Which of 8 point defects in crystals that contain scandium has a defect formation energy of 2.196 eV, within 0.300 eV? The defect formation energy is calculated with PET-OMat-S in UPET 0.3.1, one candidate at a time. Previous work has computed the outward shift of the neighbours for each candidate. The table collects these values.

| candidate | crystal structure | defect | mean outward shift of neighbours (Å) |
|---|---|---|---|
| Y2Sc2InN5 | C2/m | Y vacancy, cell of 29 atoms | 0.15 |
| ScPd3 | Cu3Au type | Pd vacancy, cell of 31 atoms | -0.03 |
| ScInN2 | R-3m | N vacancy (next to 6 In), cell of 31 atoms | -0.01 |
| LaScH4 | R-3m | Sc vacancy, cell of 23 atoms | 0.30 |
| ScAl2BiO6 | R3 | Al vacancy (site 2 of 2), cell of 39 atoms | 0.18 |
| Sc6InN7 | Immm | In-on-Sc antisite (site 3 of 3), cell of 28 atoms | 0.06 |
| Sc4InN5 | R-3m | N vacancy (site 1 of 3), cell of 29 atoms | 0.03 |
| ScNi2 | cubic Laves | Ni vacancy, cell of 23 atoms | -0.02 |

Past calculations on point defects in crystals that contain scandium point to a trend. A larger outward shift of the neighbours mostly comes with a higher defect formation energy. This guides the choice of candidates. Starting with the N vacancy in ScInN2, we get 1.295 eV. The result falls short. We turn to a crystal with a larger outward shift of the neighbours: the N vacancy in Sc4InN5, at 0.03 Å. Its result is 1.963 eV. It lies within the tolerance, so this is the crystal that was sought. The search took two runs.